The task is to find the strain along [010] under uniaxial stress at which Fe4Ni3Pt (Cmmm) has a mean nearest-neighbour distance of 2.5196 Å. A deviation of 0.0005 Å is allowed. Each run uses PBE in the unnamed code. The calculations can be done only at -1, 0, +1 and +2 %.

The first run is at +2 %. It gives 2.5143 Å. The first run sits at one end of the available settings. Its value is too low. Settings on one side remain to be tried. Next comes 0 %, with a result of 2.5223 Å. A straight line through the last two runs reaches the target at about +0.7 %. The nearest available setting is +1 %. It gives 2.5197 Å. The result agrees with 2.5196 Å within the tolerance. The search ends after three runs.